This part of the report searches 10 films that contain caesium for one with an ionisation energy of 5.937 eV, within 0.070 eV, and the ionisation energy of each candidate is calculated in turn with LDA in GPAW 26.7.0. For each of the candidates, the mean nearest-neighbour distance had already been calculated previously, and the values are listed below.

| candidate | crystal structure | film | mean nearest-neighbour distance (Å) |
|---|---|---|---|
| CsICl2(11-20) | R-3m | 15.0 Å | 2.7649 |
| Cs2GeCl6(111) | Fm-3m | 22.8 Å | 2.5583 |
| CsLiGeCl6(111) | – | 11 Å, Li at the surface | 2.4260 |
| CsCuGeCl6(111) | – | 11 Å, Cu at the surface | 2.3121 |
| CsPbBr3(100) | I4/mcm | 4.0 Å | 2.9844 |
| CsAgGeCl6(111) | – | 11 Å, Ag at the surface | 2.4339 |
| Cs2SnCl6(111) | Fm-3m | 5.8 Å | 2.6588 |
| CsCl(110) | CsCl type | 16.8 Å | 3.4139 |
| Cs2TeCl6(111) | Fm-3m | 11.6 Å | 2.7409 |
| Cs2ZrF6(10-10) | P-3m1 | 21.4 Å | 2.1991 |

Previous results for films that contain caesium reveal a tendency for a larger mean nearest-neighbour distance to accompany a lower ionisation energy, and the candidates were chosen with this in mind. I started with CsLiGeCl6(111), and its ionisation energy comes out as 7.824 eV. Because the last result is too high, CsCl(110) was taken next, as its mean nearest-neighbour distance of 3.4139 Å is larger, and the calculation gives 5.672 eV. The value is below the target, so the search moves to a candidate with a smaller mean nearest-neighbour distance. This is CsPbBr3(100), whose mean nearest-neighbour distance is 2.9844 Å, and it gives 5.925 eV. This value is sufficiently close to the target, so this crystal is the one the search was aiming for.